Which of 11 crystals that contain aluminium comes to a Debye temperature of 626 K, give or take 20 K? To find out, PET-OMAD-S calculations in UPET are run for one candidate at a time. Values of the volume per atom from earlier calculations are available for all candidates and are shown below.

```
candidate	structure	volume per atom (Å³)
AlSb3As3P	Pm	23.03
Ca2AlSb	Amm2	27.67
AlBSbP	R3m	19.20
AlIn5As6	Cm	27.28
Al3As2P	Cc	22.03
MgAlSi	P4/nmm	17.77
Al3Ga2B3N8	Pm	8.84
AlIn3Sb2P2	Amm2	28.30
V2AlC	R-3m	11.80
AlInSe2	C2/c	25.06
AlRh	NiAs type	13.83
```

Within crystals that contain aluminium, previous results suggest that a larger volume per atom usually comes with a lower Debye temperature, so the volume per atom serves as a guide.

1. Starting with AlIn5As6, the calculation gives 244 K.
2. That is too low, so a crystal with a smaller volume per atom is chosen next: AlRh, whose volume per atom is 13.83 Å³. It gives 398 K.
3. As the result is too low, the search moves to a smaller volume per atom and takes Al3Ga2B3N8 (8.84 Å³), which comes out at 914 K.
4. A straight line through the last two results puts the target at a volume per atom of about 11.63 Å³. Of the candidates left, V2AlC comes nearest, at 11.80 Å³, and gives 565 K.

The search ends here without a match. Taken together, the results so far and the rule that guided the search place the volume per atom of the wanted crystal between 8.84 Å³ and 11.80 Å³, yet none of the untried candidates falls in that range. The closest value found was that of V2AlC, at 565 K.